Screening crystals of space group R3m that contain arsenic for a target Young's modulus

This search goes through 9 crystals of space group R3m that contain arsenic, calculating the Young's modulus of each in turn with PET-OMat-S in UPET, until one reaches 74 GPa within 2 GPa. Known values of the volume per atom, from earlier calculations, for each candidate:

\begin{tabular}{lr}
\hline
candidate & volume per atom (Å³) \\
\hline
ZnTlAsSe & 28.1 \\
In5SbAs3P & 30.3 \\
AlIn6Sb3As4 & 31.7 \\
K4ZnAsP & 36.2 \\
Al2In2AsN5 & 13.5 \\
Al2GaTlBAs5 & 23.1 \\
SrAsH & 22.6 \\
Y3ZnTlAs3P & 32.3 \\
Mg2AsI & 33.1 \\
\hline
\end{tabular}

Earlier results for crystals of space group R3m that contain arsenic show that those with a larger volume per atom mostly have a lower Young's modulus. This guides the choice.

For Al2In2AsN5, the first candidate, the Young's modulus is 132 GPa. Since the result exceeds the target, Al2GaTlBAs5 follows, with a larger volume per atom of 23.1 Å³, and yields 80 GPa. With the value too high, ZnTlAsSe is tried next for its larger volume per atom of 28.1 Å³. Result: 53 GPa. Search closed without a match. Based on the results so far and the rule guiding the search, the wanted crystal should have a volume per atom between 23.1 Å³ and 28.1 Å³, but no untried candidate falls in that range. The closest result was that of Al2GaTlBAs5, at 80 GPa.